There are 10 films that contain aluminium to choose from, and the goal is a minimum direct gap of 2.81 eV within 0.07 eV. Candidates are calculated in turn with PBE in the unnamed plane-wave code.

The mean nearest-neighbour distance of each candidate is already known from earlier calculations:

\begin{tabular}{lrrr}
\hline
candidate & crystal structure & film & mean nearest-neighbour distance (Å) \\
\hline
Al2GaAsP2(010) & Imm2 & 5.9 Å & 2.38 \\
Al2Ga3AsP4(11-20) & R3m & 3.9 Å & 2.32 \\
Al2PN(110) & – & 8 Å, N at the surface & 2.03 \\
Sc2AlN3(110) & I4/mmm & 11.0 Å & 2.08 \\
Al2O3(001) & C2/m & 16.5 Å & 1.78 \\
AlBiO3(11-20) & R3c & 5.4 Å & 1.89 \\
AlGa2In2As5(11-20) & R3m & 6.3 Å & 2.53 \\
Al2Ga2AsP3(010) & Cm & 3.9 Å & 2.32 \\
Al2InN3(11-20) & – & 10 Å, In at the surface & 1.90 \\
ScAlIn2N4(11-20) & – & 7 Å, Al at the surface & 1.96 \\
\hline
\end{tabular}

Among films that contain aluminium, a larger mean nearest-neighbour distance has mostly gone with a smaller minimum direct gap in earlier results, so the next candidate is chosen accordingly.

1. Starting with Al2GaAsP2(010), the calculated minimum direct gap is 0.78 eV.
2. That is too low, so the next pick has a smaller mean nearest-neighbour distance: AlBiO3(11-20), with 1.89 Å. It gives 2.48 eV.
3. From the last two results, the linear estimate is a mean nearest-neighbour distance of about 1.79 Å. Among those left, Al2O3(001) is nearest with 1.78 Å. It gives 2.83 eV.

With this result inside the tolerance, the search is complete after three runs.